Calculations at the MACE-MPA-0 level with MACE were used to find the strain along [001] under uniaxial stress for which the volume per atom of FeNiPt2 (Pmmm) equals 13.70 Å³ to within 0.01 Å³. No runs are possible at settings other than -2.4, -1.2, 0, +1.2 and +2.4 %.

The search was started at 0 %, where 13.74 Å³ was found.
The value obtained so far was too high. Since stretching a crystal usually gives it more volume, the search moved to -2.4 %, which gave 13.65 Å³.
From a straight line through the two most recent points, the target is expected at about -1.1 %. The run at -1.2 %, the nearest available setting, yielded 13.70 Å³.
With this value, the target is reproduced within the tolerance, and the search was terminated.